Among 10 crystals that contain tin, one was sought whose band gap came to 1.50 eV, to within 0.10 eV. The candidates were calculated one by one with r2SCAN+rVV10, using VASP 6.6.1. Relaxation of the crystal structures had been carried out earlier, with r2SCAN.

Already known for all candidates was the mean atomic mass, as shown in the following table.

```
candidate    structure  mean atomic mass (u)
Cd2GeSnAsP3         P1                 73.00
GeSnO4            P321                 42.56
Mg2ZrSnO6         I4/m                 35.45
SiGe3Sn2          Imm2                 80.57
Ti6AlSnC2        Fm-3m                 45.69
WMo2Sn6           C222                120.89
SnSiO4        P2_12_12                 35.13
GeSn3O8           Pmmm                 46.40
Si3Sn2Pb3           Pm                117.91
LiMgPdSn         F-43m                 64.09
```

Among crystals that contain tin, a higher mean atomic mass had mostly gone with a smaller band gap in earlier results. The choice of candidates followed this trend.

The first candidate was Mg2ZrSnO6, whose band gap came out at 2.85 eV.

Since the result was too high, the search moved to LiMgPdSn, a crystal with a higher mean atomic mass of 64.09 u. Its value was 0.00 eV.

A linear estimate from the last two results placed the target near a mean atomic mass of 49.02 u. The closest remaining candidate was GeSn3O8, with 46.40 u, which gave 1.52 eV.

This crystal matched the target, and the search was complete after three runs.